Screening crystals that contain antimony for a target mean nearest-neighbour distance

Among 14 crystals that contain antimony, we look for a mean nearest-neighbour distance of 2.67 Å, allowing 0.04 Å. Candidates are calculated one after another with PBEsol in VASP. We list the known mean atomic mass for each candidate here.

```
candidate      structure  mean atomic mass (u)
GaIn3Sb3As            Cm                106.80
CuPdSnSb            P3m1                102.61
Sc3SbO6               R3                 35.26
Al2In2BiSbAs2       Pmm2                 95.52
Ag12Sn3Sb           Pmm2                110.77
FeSbS             P2_1/c                 69.89
Ta3SbO10            P4mm                 58.90
NaSb3H2O9            P-1                 35.62
CdSb                Pbca                117.09
Al3SbAs2          Cmc2_1                 58.76
In4B2Sb3P3          P3m1                 78.26
Zr10CrSb5           I422                 98.31
Al2Ga3SbAs3N3       P31m                 54.31
GaIn2SbAs2            Cm                 95.16
```

Earlier results for crystals that contain antimony show that those with a higher mean atomic mass mostly have a larger mean nearest-neighbour distance, which guides our choice among them.

Starting with Al2Ga3SbAs3N3, we obtain a mean nearest-neighbour distance of 2.10 Å.

The value is too low, and Al2In2BiSbAs2, having a higher mean atomic mass of 95.52 u, is therefore examined. It gives 2.60 Å.

The last two results point, on a straight line, to a mean atomic mass of about 101.29 u. The nearest remaining crystal is CuPdSnSb, with 102.61 u, giving 2.66 Å.

That matches the target of 2.67 Å, so this is the crystal sought.